### Search over number of layers for the target band gap of HfS2 (CdI2 type)

This memo records a search for the number of layers at which HfS2 (CdI2 type) has a band gap of 1.543 eV, within 0.006 eV, using r2SCAN+D3(BJ) in VASP. The accessible settings are limited to 1, 2, 3 and 4 layers.

The search starts at 2 layers, which gives 1.591 eV. Too high. To establish the direction, the next run is at 1 layer, which gives 1.661 eV. Reversing direction, the run at 3 layers gives 1.560 eV. The result moved toward the target but did not reach it, so the search continues to 4 layers, which gives 1.543 eV. The target of 1.543 eV is met within tolerance, and the search stops here.